# Which of the point defects in crystals that contain bismuth has the wanted change in volume per atom

Here, 12 point defects in crystals that contain bismuth are candidates, and the task is to find one whose change in volume per atom is 1.8 %, within 0.1 %. Change in volume per atom is calculated for each in turn with PBE+D3(BJ) in VASP.

Earlier calculations give the distance to the site's neighbours for each candidate, as listed below.

| candidate | crystal structure | defect | mean distance to neighbours (Å) |
|---|---|---|---|
| BiSbTe2 | P3m1 | As-doped, cell of 36 atoms | 2.82 |
| Al2Cu2Bi2S3Cl8 | P6_3/m | Sb-doped, cell of 34 atoms | 2.61 |
| Bi2Sb2Te3S3 | R3m | Sn-doped, cell of 30 atoms | 2.82 |
| Bi5Sb3 | R3m | Pb-doped, cell of 32 atoms | 3.11 |
| BiSb3Te2Se4 | Pm | Si-doped, cell of 30 atoms | 2.44 |
| BiSbS2I2 | Pmc2_1 | Sn-doped, cell of 24 atoms | 2.63 |
| YBi2SbS6 | Cm | 16.7% Br | 3.21 |
| VBiSe4 | P-6m2 | Pb-doped, cell of 24 atoms | 2.92 |
| BiSCl | Pnma | Mg-doped, cell of 24 atoms | 2.59 |
| Bi3Te2Se | P3m1 | P-doped, cell of 36 atoms | 2.77 |
| Bi2TeSe2 | R-3m | Ge-doped, cell of 35 atoms | 2.90 |
| BiSeI | Pnma | 12.5% As | 2.82 |

For point defects in crystals that contain bismuth, earlier results indicate that the change in volume per atom is mostly larger where the distance to the site's neighbours is larger, which informs the choice of candidate.

1. For the first candidate, P-doped Bi3Te2Se, the result is -0.9 %.
2. Since the result is too low, Pb-doped Bi5Sb3 is chosen for its larger distance to the site's neighbours (3.11 Å). It gives -0.2 %.
3. Too low. Next comes YBi2SbS6 with 16.7% Br, whose distance to the site's neighbours is larger at 3.21 Å, and it gives 5.8 %.

The search ends without a match. Based on the results so far and the rule guiding the search, the wanted crystal should have a distance to the site's neighbours between 3.11 Å and 3.21 Å, but none of the untried candidates falls in that range. The closest result was that of Pb-doped Bi5Sb3, at -0.2 %.